**On the share of Se replaced by S needed for a given lattice parameter a in In2TeSe (single layer)**

The question here is the share of Se replaced by S at which In2TeSe (single layer) attains a lattice parameter a of 4.1165 Å, within 0.0040 Å, and it is answered by calculations with PBEsol in Quantum ESPRESSO 7.5. Runs could be performed at 0, 25, 50, 75 and 100 % and at no other settings.

At 75 %, the first run yields 4.0805 Å. The value falls short of the target, and with only one run the direction is unknown. A second run at 25 % gives 4.1182 Å. The result falls within the tolerance, which concluded the search. By interpolation, the value would be exactly 4.1165 Å at about 27.3 %.